Let us ask at what share of Ta replaced by Nb the density of TaVN2 (P-6) equals 10.597 g/cm³, allowing a tolerance of 0.200 g/cm³. The answer comes from calculations with PBEsol, made in Quantum ESPRESSO. Calculations are available only at the following settings: 0, 33.3, 66.7 and 100 %.

At 33.3 %, the starting point, the result is 9.308 g/cm³.

The value is too low. Since one run alone does not show which way to go, we make a second at 66.7 %, which gives 8.108 g/cm³.

The result moved away from the target, so the next run lies on the opposite side, at 0 %. It gives 10.491 g/cm³.

This is close enough to the target, and no further run is needed.